The pressure required for the lattice parameter c of Ti4FeS8 (C2/m) to reach 7.959 Å, within a tolerance of 0.010 Å, is located by a series of CHGNet 0.3.0 runs in the chgnet package. The accessible settings were limited to 0, 2.5, 5 and 10 GPa, and no intermediate values were considered.

An initial run at 0 GPa yields 8.034 Å. Because pressure usually shortens the lattice parameters and the current value was too high, 2.5 GPa was chosen for the next run, giving 7.953 Å. This result is within the tolerance, so the search was concluded.